We looked for the pressure at which the volume per atom of NaCl (rock salt) comes to 20.891 Å³, give or take 0.100 Å³. All runs were done with PET-OMat-S+D3(BJ) in UPET 0.3.1. Runs exist for 0, 1, 2, 3 and 4 GPa and for no other settings.

The first run, at 0 GPa, gives 21.691 Å³. The value so far is too high. Since pressure lowers the volume per atom, the next setting to try is 2 GPa, which gives 20.369 Å³. A linear estimate from the last two runs points to about 1.2 GPa. We use 1 GPa, the closest setting available, and get 20.942 Å³. It is within the tolerance, so the search is done after three runs.

To keep track, the runs above are listed again in the table, in the same order in which they were made.

```
pressure (GPa)  volume per atom (Å³)
0                             21.691
2                             20.369
1                             20.942
```